Which of the crystals of three elements has the wanted elastic constant C33

This part records a search among 9 crystals of three elements for an elastic constant C33 of 283.29 GPa, within 7.00 GPa. Each candidate was calculated on its own with MACE-MPA-0+D3(BJ) in MACE.

Earlier calculations give the formation energy for all candidates. I list them below.

```
candidate	structure	formation energy (eV/atom)
Mg4ZnO5	I4/mmm	-2.6748
ZnPb3O4	I4mm	-1.2338
Cu2ICl	P4mm	-0.3585
CeSO	P3m1	-2.6714
YScN2	P-4m2	-1.6361
GaAlSb2	P-4m2	-0.1026
Zn5HgS6	P3m1	-0.7413
Ga2TeSe	R3m	-0.4462
GaSiO3	P-31m	-2.4695
```

For crystals of three elements, the earlier data suggest a pattern: the formation energy and the elastic constant C33 mostly move in opposite directions. So when I needed a lower elastic constant C33, I looked at candidates with a higher formation energy.

I started with Ga2TeSe, whose elastic constant C33 came out as 45.89 GPa. To bring the value up, I turned to a crystal with a lower formation energy. That was Mg4ZnO5, at −2.6748 eV/atom, which gave 282.45 GPa. This crystal is the one I was looking for, so the search ends here.